The aim is to find, among 13 crystals of space group C2/c that contain selenium, a crystal whose band gap is 2.5 eV to within 0.1 eV. Candidates are calculated one after another using r2SCAN in VASP 6.6.1.

Values of the volume per atom, known from earlier calculations, are listed for all candidates below.

```
candidate,volume per atom (Å³)
Ge3TeSe2,23.82
YTaSe4,24.97
SrSe2C2N2,20.88
Na3BSe3,23.32
K2Sn2Se5,30.61
LaNbSe4,26.88
NaMgAlSe3,24.40
KFeSe2,28.01
Na3BSeS2,21.57
Pb3TeSe2,31.27
LiNbSe3,22.21
Sn3TeSe2,28.91
Mg2SeS,18.94
```

Among crystals of space group C2/c that contain selenium, a larger volume per atom has in earlier results mostly gone together with a smaller band gap. The search makes use of this tendency.

The first result, for Mg2SeS, is 2.8 eV.

Being too high, the last result points to a larger volume per atom. Na3BSeS2, with 21.57 Å³, is calculated next and gives 2.8 eV.

Since the value exceeds the target, the next candidate has a larger volume per atom. This is Na3BSe3 (23.32 Å³), which yields 2.5 eV.

This candidate satisfies the target within the tolerance, which completes the search after three runs.